At which biaxial strain in its plane does the maximum zone-centre phonon frequency without LO shift of HfTeS (single layer) come to 276.8 cm⁻¹, within 0.7 cm⁻¹? Calculations with PBE, run in VASP, are used to answer this. Runs are restricted to the settings 0, +0.5, +1 and +2 %.

At 0 %, the first result is 282.9 cm⁻¹. The result from the first run, made at one end of the settings, is too high. The search is thus confined to one side, and +1 % follows. The value obtained is 276.4 cm⁻¹. This is within the tolerance of the target, and the search ends.